Which of 11 crystals that contain tin has a Young's modulus of 55 GPa, within 2 GPa? We calculate the Young's modulus with rev-vdW-DF2 in Quantum ESPRESSO, one candidate at a time.

For each candidate, the mean nearest-neighbour distance is already known from previous calculations. The table collects these values.

| candidate | mean nearest-neighbour distance (Å) |
|---|---|
| BaSnO2 (P4mm) | 2.3391 |
| SnBr4 (P-43m) | 2.4826 |
| SnS (Pnma) | 2.6477 |
| SnPb3O6 (R3) | 2.1579 |
| SnCl4 (P-43m) | 2.3223 |
| AlSnPS (P3m1) | 2.4491 |
| SnO (P4/nmm) | 2.2455 |
| Si3SnO6 (R3) | 1.8596 |
| PtSnSe2S2 (Cm) | 2.4907 |
| SnSeS (P3m1) | 2.6564 |
| SnI4 (P-43m) | 2.7138 |

The choice of the next candidate follows a trend seen in earlier results for crystals that contain tin: a larger mean nearest-neighbour distance mostly comes with a lower Young's modulus.

The search starts with SnS. Its Young's modulus is 52 GPa. Since the result falls short of the target, the next candidate has a smaller mean nearest-neighbour distance. We take PtSnSe2S2 (2.4907 Å) and find 54 GPa. Here the result agrees with the target of 55 GPa, which identifies this crystal as the one sought.